### The pressure required for a chosen change in volume per atom in Ba2TiSnO6 (Pmm2)

Question: at which pressure does the change in volume per atom of Ba2TiSnO6 (Pmm2) reach -3.681 %, within 0.200 %? We answer it with calculations using PET-MAD-S 1.6+D3(BJ) in UPET. The available settings are 3, 6, 9 and 12 GPa. There are no runs at any other setting.

The first calculation, at 12 GPa, yields -6.602 %. We started at one end of the settings and landed too low. So the search continues on the only side left, with 9 GPa, giving -5.185 %. Draw a straight line through the last two points: it hits the target near 5.8 GPa. We take 6 GPa, the closest setting, and get -3.633 %. That is close enough to -3.681 %, within the tolerance, so the search ends after three runs.